Strain along [11-20] under uniaxial stress required for a target volume per atom in LaH2F (P6/mmm)

Calculations with PBEsol, carried out in VASP 6.6.1, were used to determine the strain along [11-20] under uniaxial stress at which the volume per atom of LaH2F (P6/mmm) equals 17.21 Å³ within 0.02 Å³. Calculations are available only at the following settings: -2, -1, 0, +1 and +2 %.

The search begins at +2 %, where the result is 17.33 Å³. As stretching a crystal usually gives it more volume, and the value obtained so far was too high, the search continued with +1 %. The result was 17.21 Å³. As the result falls within the tolerance, the search is complete.